# Biaxial strain in its plane needed for a given minimum direct gap in WPCl (single layer)

This search varies the biaxial strain in its plane for WPCl (single layer). The target is a minimum direct gap of 0.720 eV, give or take 0.010 eV. The calculations use PBE in Quantum ESPRESSO. Runs are possible only at 0, +1, +2 and +4 %.

At 0 %, the first run yields 0.777 eV. The first run at an extreme setting gave a value that was too high. This leaves settings on one side only. We therefore try +2 %. The result is 0.660 eV.

A straight line through the two latest points suggests +1.0 %. Running at +1 %, as close as the settings allow, gives 0.719 eV. This falls within the tolerance of the target value, 0.720 eV. The search ends after three runs.